**Screening crystals of space group R-3m for a target maximum zone-centre phonon frequency without LO shift**

The question is which of 11 crystals of space group R-3m reaches a maximum zone-centre phonon frequency without LO shift of 240.6 cm⁻¹ within 20.0 cm⁻¹. Calculations with PET-OMAD-S in UPET 0.3.1 address one candidate at a time. Mean nearest-neighbour distance from earlier calculations, by candidate:

| candidate | mean nearest-neighbour distance (Å) |
|---|---|
| CaPbS2 | 2.8621 |
| Mg3ZnSi2O8 | 1.7847 |
| YSc2InN4 | 2.2823 |
| In2TeS | 2.8919 |
| ZnAl | 2.7313 |
| Ti3SiS8 | 2.3517 |
| Zr2AlRh4Bi | 2.6287 |
| Sc3In2N5 | 2.2609 |
| RuWN2 | 2.1429 |
| Ge4SeS3 | 2.6871 |
| TaNbSi2 | 2.5499 |

Among crystals of space group R-3m, a larger mean nearest-neighbour distance mostly goes with a lower maximum zone-centre phonon frequency without LO shift, according to earlier results. The search uses this. Starting with TaNbSi2, the calculation gives 381.9 cm⁻¹. Too high. Next is ZnAl, with the larger mean nearest-neighbour distance of 2.7313 Å, giving 281.7 cm⁻¹. From a straight line through the last two points, the target corresponds to a mean nearest-neighbour distance of about 2.8057 Å. CaPbS2, at 2.8621 Å, comes nearest among those left and yields 253.9 cm⁻¹. This crystal is the one sought. Search complete.